The question is which of 12 crystals of four elements has a density of 8.142 g/cm³, within 0.300 g/cm³. I calculated the density for one candidate at a time, with optB88-vdW in VASP. The mean atomic mass is already known for each candidate. Here it is:

| candidate | mean atomic mass (u) |
|---|---|
| Li4AlGaRh2 (P-4m2) | 41.3 |
| HgPb2SeS2 (P-3m1) | 126.3 |
| BaSrTi2O6 (Pmm2) | 41.7 |
| MnFeCoGe (F-43m) | 60.6 |
| Ga2In2Sb3As (Pm) | 101.2 |
| CoPd2PtGe4 (Pm) | 94.7 |
| SrCaTi2O6 (Fm-3m) | 31.9 |
| Ga4TeSeS2 (P3m1) | 68.7 |
| HfTaMoC3 (C2/c) | 81.9 |
| GeSnSe3S (Pm) | 76.7 |
| Ba2TiNbO6 (P4/mmm) | 51.1 |
| CuAgIrRu (P3m1) | 116.2 |

The choice was guided by earlier results for crystals of four elements. In those, a higher mean atomic mass mostly came with a higher density. I started with Ba2TiNbO6, which gives 6.283 g/cm³. The result is below the target. I moved to a crystal with a higher mean atomic mass, Ga4TeSeS2 with 68.7 u. It comes out at 4.551 g/cm³. The rule of thumb doesn't hold for Ga4TeSeS2. Its result moved away from the target, so mean atomic mass is not the whole story. Since the value falls short of the target, Ga2In2Sb3As follows, with a higher mean atomic mass of 101.2 u. It yields 5.362 g/cm³. Too low, so I picked HgPb2SeS2, whose mean atomic mass is higher at 126.3 u. Its result is 8.086 g/cm³. That matches the target of 8.142 g/cm³. The search ends with this crystal, after four runs.